Which of 11 sulfur-doped crystals has a maximum gap near the Fermi level of 4.1 eV, within 0.1 eV? We calculate the maximum gap near the Fermi level for one candidate at a time with PBEsol in VASP. Earlier calculations give the change in volume per atom of every candidate. The values are listed below.

\begin{tabular}{lrrr}
\hline
candidate & crystal structure & defect & change in volume (\%) \\
\hline
AgBr & rock salt & S-doped, cell of 32 atoms & -0.5 \\
BaIF & P4/nmm & S-doped, cell of 24 atoms & 3.5 \\
NaF & rock salt & S-doped, cell of 32 atoms & 6.5 \\
CaWO4 & I4\_1/a & S-doped, cell of 24 atoms & 5.7 \\
B6AsP5 & Cm & S-doped, cell of 36 atoms & -0.2 \\
K3Li3AsP & R3m & S-doped, cell of 32 atoms & -0.3 \\
Be2SiGeP4 & I-4 & S-doped, cell of 32 atoms & -0.2 \\
AlAgO2 & Pna2\_1 & S-doped, cell of 32 atoms & 3.5 \\
AlInO3 & R32 & S-doped, cell of 40 atoms & 3.4 \\
Ca3SbN & Pm-3m & S-doped, cell of 35 atoms & -1.2 \\
AlIn2AsP2 & I-4m2 & S-doped, cell of 30 atoms & -0.3 \\
\hline
\end{tabular}

Among sulfur-doped crystals, a larger change in volume per atom mostly goes with a larger maximum gap near the Fermi level. Earlier results show this, and the search uses it.

First candidate: S-doped B6AsP5. Result: 1.1 eV.

Too low. We pick a candidate with a larger change in volume per atom, S-doped NaF (6.5 %). The result is 4.1 eV.

The search is complete. This is the crystal it was looking for.